Which biaxial strain in the (001) plane brings the minimum direct gap of ZrHfO4 (P-4m2) to 4.1 eV, within 0.1 eV? Calculations with PW91, carried out in PySCF, settle this. The crystal structures had been relaxed beforehand with a different method, PBEsol. Calculations can be run only at the settings 0, +1.5, +3 and +4.5 %.

Starting at +4.5 %, we obtain 3.5 eV.

The opening run sat at one end of the range of settings. Its value is too low. This leaves only the settings on one side. The search continues with +1.5 %, which yields 4.1 eV. This meets the target of 4.1 eV within the tolerance. The search stops after two runs.